**Mean nearest-neighbour distance of SiC (P6_3mc) as a function of biaxial strain in the (0001) plane**

This section searches for the biaxial strain in the (0001) plane that gives SiC (P6_3mc) a mean nearest-neighbour distance of 1.843 Å, with a tolerance of 0.003 Å. All runs use PBEsol, as implemented in VASP. The available settings are limited to -4.5, -3, -1.5 and 0 %.

The search begins at 0 %, with a result of 1.886 Å. So far the value is too high. The next setting, -3 %, is chosen on the side indicated by the fact that stretching a crystal usually moves its atoms apart, and it gives 1.845 Å. The result lies within the tolerance, so the search stops here.